A crystal with a Young's modulus of 61.40 GPa, within a tolerance of 2.00 GPa, is sought among 11 crystals that contain iodine. Calculations are performed one crystal at a time, with MACE-MPA-0 in MACE.

For each candidate, the volume per atom has been obtained in earlier calculations. These values are listed here.

| candidate | volume per atom (Å³) |
|---|---|
| Ca4SeCI2 (C2/m) | 27.9 |
| Cd2AsI (R-3m) | 28.0 |
| Pd16SbPI2 (I-4) | 17.2 |
| Li4I3Br (Pm-3m) | 26.2 |
| Cs2InAuI6 (P4/mmm) | 43.9 |
| LiCrAsI (P3m1) | 22.4 |
| Cd2Bi2S4IBr (Cm) | 27.5 |
| CaCdAsI (Pmm2) | 38.4 |
| Rb6IClO2 (P4/mmm) | 34.4 |
| CsTlI2 (P4/mmm) | 44.5 |
| Cs2HfI6 (Fm-3m) | 48.3 |

For crystals that contain iodine, earlier results indicate that the Young's modulus is mostly lower where the volume per atom is larger. The candidates are chosen on this basis.

1. A first calculation for LiCrAsI gave a Young's modulus of 40.14 GPa.
2. As the last result is too low, Pd16SbPI2, with a smaller volume per atom (17.2 Å³), was calculated next and gave 60.44 GPa.

The result lies within the tolerance, and the crystal is taken as the one that was looked for.